Which of 8 crystals of three elements has a Debye temperature of 376 K, within 9 K? To answer this, candidates are calculated one after another with SevenNet-0 in SevenNet. The volume per atom of each candidate is known from earlier calculations and is listed in the table below.

| candidate | structure | volume per atom (Å³) |
|---|---|---|
| W2MoSi6 | C2/m | 13.679 |
| ScInO3 | P2/m | 12.259 |
| ZrMo3N4 | P-6m2 | 10.746 |
| Mg3ZnO4 | P2/m | 9.775 |
| Al3SbAs2 | P3m1 | 25.532 |
| Mg5CuO6 | Cm | 11.376 |
| Hf2CO | P-3m1 | 12.286 |
| Ca3SnS | Pm-3m | 29.693 |

The choice was guided by earlier results for crystals of three elements, among which those with a larger volume per atom mostly have a lower Debye temperature.

Starting with Al3SbAs2, the calculated Debye temperature is 285 K.

The result is below the target, so we choose a crystal with a smaller volume per atom, namely W2MoSi6 (13.679 Å³). It gives 377 K.

The search stopped here, since this crystal gives the required value within the tolerance.